I search 10 crystals that contain caesium for a band gap of 4.53 eV ± 0.20 eV, calculating one candidate after another with HSE06@PBE in GPAW. Before these calculations, all structures were relaxed with PBE. Each candidate's mean atomic mass is known in advance. The table gives it.

| candidate | structure | mean atomic mass (u) |
|---|---|---|
| CsSrI3 | P1 | 120 |
| Cs3Na2Cl5 | P4/mmm | 62 |
| Cs4RbF5 | C2/m | 71 |
| Cs2RbBr3 | I4/mmm | 98 |
| CsInPb2F6 | R3 | 78 |
| CsY2AsC | P4mm | 80 |
| CsInI2 | P-3m1 | 125 |
| CsInSO | Pmm2 | 74 |
| CsKPtBr3Cl3 | R3m | 79 |
| CsAu3PCl | P3m1 | 132 |

Earlier results for crystals that contain caesium show that those with a higher mean atomic mass mostly have a smaller band gap. I use this to guide the choice.

First, Cs4RbF5: 7.25 eV. That is too high, so I turn to a crystal with a higher mean atomic mass: Cs2RbBr3, at 98 u. It gives 5.30 eV. Too high. I pick CsInI2, with a higher mean atomic mass of 125 u, and get 2.99 eV. Below the target, so the next candidate should have a lower mean atomic mass. CsSrI3, at 120 u, gives 4.54 eV. This crystal fits the requirement. Search complete.